Screening crystals that contain zinc by effective hole mass

Among 9 crystals that contain zinc, which one reaches an effective hole mass of 0.325 mₑ within 0.020 mₑ? The effective hole mass is calculated for a single candidate at a time, using AM05+U in VASP.

The following table summarises what earlier calculations tell us about the band gap of each candidate.

| candidate | band gap (eV) |
|---|---|
| ZnSe (zinc blende) | 1.89 |
| Zn2Pb2SeS3 (P3m1) | 0.70 |
| Zn3HgSe2S2 (P3m1) | 0.94 |
| Mg2Zn2SeS3 (P3m1) | 2.26 |
| Mg2ZnO3 (P-3m1) | 3.62 |
| Zn2Hg2SeS3 (P3m1) | 0.40 |
| MgZnO2 (P4/mmm) | 2.45 |
| Zn3CdSe2S2 (P3m1) | 1.59 |
| Zn2Cd2SeS3 (P3m1) | 1.44 |

Earlier results for crystals that contain zinc show that those with a larger band gap mostly have a larger effective hole mass, and we use this to guide the choice.

The first candidate is Zn2Hg2SeS3, and its effective hole mass comes out as 0.192 mₑ. To bring the result up, we choose Zn3HgSe2S2, whose band gap is larger at 0.94 eV. The calculation gives 0.335 mₑ. So Zn3HgSe2S2 is the crystal we were looking for, with 0.335 mₑ, found after two runs.